To find which of 14 crystals that contain aluminium came to a density of 4.258 g/cm³, within 0.400 g/cm³, candidates were calculated singly in VASP with r2SCAN+rVV10.

The following table gives the known mean atomic mass of each candidate.

```
candidate          structure  mean atomic mass (u)
AlBiO3      cubic perovskite                    57
ZrAl3                 I4/mmm                    43
YAl3              Cu3Au type                    42
TaAlRu2              Heusler                   103
AlHO2                 Pmn2_1                    15
Al2SbP                   R3m                    52
LaAl3Au                 I4mm                    83
Al2Ru           antifluorite                    52
AlBN2                   C2/m                    16
Al2Ga2SbN3                Cm                    45
Al3B5N8                 Amm2                    15
AlGaIn2Sb4             P-42m                   102
Al3B3PN5                P3m1                    18
NbAlOs2              Heusler                   125
```

In earlier results for crystals that contain aluminium, those with a higher mean atomic mass tended to have a higher density. Candidates were chosen with this in mind. First, YAl3 was taken, giving a density of 3.715 g/cm³. A candidate with a higher mean atomic mass was needed because the result was too low. Al2Ga2SbN3, with 45 u, gave 4.480 g/cm³. The target was reached by Al2Ga2SbN3, at 4.480 g/cm³.